**Finding the pressure at which AlRh (CsCl type) attains a chosen density**

I sought the pressure at which the density of AlRh (CsCl type) reaches 8.27 g/cm³ within 0.02 g/cm³, using r2SCAN calculations in VASP 6.6.1. Calculations can be carried out only at the following settings: 0, 3, 6 and 12 GPa.

I started the search at 0 GPa, which gave 8.17 g/cm³.

The value obtained so far was too low. Since pressure raises the density, I chose 3 GPa as the next setting, which gave 8.28 g/cm³. With this value inside the tolerance, I stopped the search after two runs in total.